# Defect formation energy of point defects in crystals that contain antimony: search for a target value

Calculations with PBE in GPAW determine the defect formation energy of 15 point defects in crystals that contain antimony, one at a time, until one comes to 0.883 eV, within 0.100 eV. The following values of maximum shift of a host atom come from earlier calculations on the candidates.

| candidate | crystal structure | defect | max. shift of a host atom (Å) |
|---|---|---|---|
| GeBiSbTe4 | – | Te vacancy (next to 3 Bi and 3 Ge), sheet, cell of 27 atoms | 0.32 |
| B4SbP3 | P-43m | P-on-B antisite, cell of 32 atoms | 0.31 |
| BiSbTe2Se | – | Te vacancy (next to 2 Bi and 1 Sb), sheet, cell of 19 atoms | 0.29 |
| Al3Ga3SbAs5 | P3m1 | As vacancy (site 1 of 5), cell of 35 atoms | 1.35 |
| Ga4Sb3As | Amm2 | As-on-Sb antisite (site 2 of 2), cell of 32 atoms | 0.14 |
| InBi2SbTe3Se3 | – | Se-on-Te antisite (next to 1 Bi and 2 In), sheet, cell of 20 atoms | 0.06 |
| In6Sb2As3P | P3m1 | P-on-As antisite (site 3 of 3), cell of 36 atoms | 0.07 |
| Ga2SbAs | P3m1 | Ga vacancy (next to 1 As and 3 Sb), cell of 35 atoms | 0.39 |
| Ga2InSb3 | P3m1 | Ga-on-In antisite, cell of 24 atoms | 0.14 |
| Al2In4Sb3As3 | Cm | Sb-on-Al antisite (next to 3 As and 1 Sb), cell of 24 atoms | 0.26 |
| Ga3Sb2As | P3m1 | Cu interstitial, cell of 25 atoms | 0.20 |
| Sb4Te5Se | – | Te vacancy (site 2 of 3), sheet, cell of 19 atoms | 0.23 |
| Ga3InSb2As2 | Amm2 | Sb-on-As antisite, cell of 32 atoms | 0.13 |
| GeSb2Te4 | – | Te-on-Sb antisite (site 2 of 2), sheet, cell of 28 atoms | 0.69 |
| GeSb2Te3Se | – | Se-on-Sb antisite (site 1 of 2), sheet, cell of 28 atoms | 0.18 |

Earlier data on point defects in crystals that contain antimony show that the defect formation energy is mostly higher where the maximum shift of a host atom is larger. This holds for point defects in crystals that contain antimony and directs the search.

A first calculation for the Ga vacancy in Ga2SbAs yields 1.722 eV. This is too high, so a crystal with a smaller maximum shift of a host atom is next: the Sb-on-As antisite in Ga3InSb2As2, at 0.13 Å. It gives 0.274 eV. A straight line through the last two results puts the target at a maximum shift of a host atom of about 0.24 Å. The Te vacancy in Sb4Te5Se comes nearest among those left, at 0.23 Å, and gives 1.203 eV. The last two results, joined by a straight line, point to a maximum shift of a host atom of about 0.20 Å. The Cu interstitial in Ga3Sb2As, at 0.20 Å, is the closest left and gives 1.461 eV. Against expectation, the Cu interstitial in Ga3Sb2As gives a value further from the target. The maximum shift of a host atom is not the whole story, and further candidates follow. Since the value is above the target, the As-on-Sb antisite in Ga4Sb3As is chosen for its smaller maximum shift of a host atom of 0.14 Å. Its result is -0.273 eV. With the value too low, the next candidate is the Se-on-Sb antisite in GeSb2Te3Se, with a larger maximum shift of a host atom (0.18 Å). It yields 0.921 eV. This is the crystal that was looked for, and the search ends.